Adjusting share of As replaced by P to set the mean nearest-neighbour distance of YAs (rock salt)

The aim was a mean nearest-neighbour distance of 2.87 Å for YAs (rock salt), with a tolerance of 0.01 Å, reached by varying the share of As replaced by P. All runs were done in Quantum ESPRESSO at the PBEsol level. Runs were available for 0, 33.3, 66.7 and 100 %, and only for these.

At 33.3 %, the starting point, the result was 2.83 Å. Since the result was too low and a single run gave no direction, a second run followed at 66.7 %. The result was 2.81 Å. The previous step led away from the target, so a run at 0 %, on the opposite side, followed, giving 2.87 Å. Since this met the target within the tolerance, the search was complete after three runs.